The density of MnFeCo3Ni3 (R-3m) should come to 8.48 g/cm³, within 0.02 g/cm³. Calculations in LAMMPS with MEAM show at which biaxial strain in the (0001) plane this happens. Runs are possible only at -1.5, -0.75, 0, +0.75 and +1.5 %.

The first try uses 0 % and yields 8.56 g/cm³. The value so far is too high. Since stretching a crystal usually lowers its density, the next run uses +0.75 %. It gives 8.49 g/cm³. With this result inside the tolerance, the search ends. It takes two runs in all.